Finding the pressure that gives a target minimum direct gap for CaCd2P2 (P-3m1)

For CaCd2P2 (P-3m1), I searched for the pressure that gives a minimum direct gap of 1.363 eV within 0.010 eV, using r2SCAN in Quantum ESPRESSO 7.5. The input structures are PBEsol-relaxed. There are no runs outside 0, 1.5, 3 and 6 GPa, so intermediate settings cannot be checked.

A first run at 0 GPa yields 1.288 eV.

Result of the first run is too low, and it was taken at the outermost setting. The search therefore continues on the only side left, with 1.5 GPa, giving 1.363 eV. That is close enough to 1.363 eV to be within the tolerance, so no further runs are needed.